## Which biaxial strain in the (001) plane gives Ti7NiSi8 (Pm) the wanted in-plane stress

I looked for the biaxial strain in the (001) plane that gives Ti7NiSi8 (Pm) an in-plane stress of 2.98 GPa, allowing 0.60 GPa either way. The calculations use r2SCAN in VASP. The available runs cover -2.4, -1.2, +1.2 and +2.4 % and nothing in between.

My first calculation is at -1.2 %. It gives -3.40 GPa. With the value too low, I used what is known from physics: more stretching needs more tensile stress. That pointed me to +1.2 %, and the run gave 2.60 GPa. That is close enough, so no further runs were needed.